At what pressure does the mean nearest-neighbour distance of B4As2PN (Pmm2) equal 1.705 Å to within 0.001 Å? This is determined by LDA calculations in CP2K. Only the settings 0, 1.5, 3, 4.5 and 6 GPa can be computed.

Run 1: at 1.5 GPa, result 1.709 Å.

The setting 3 GPa is chosen next, since the value so far is too high and pressure usually brings the atoms closer together. The calculation at 3 GPa gives 1.705 Å.

The result lies within the tolerance, so the search ends here.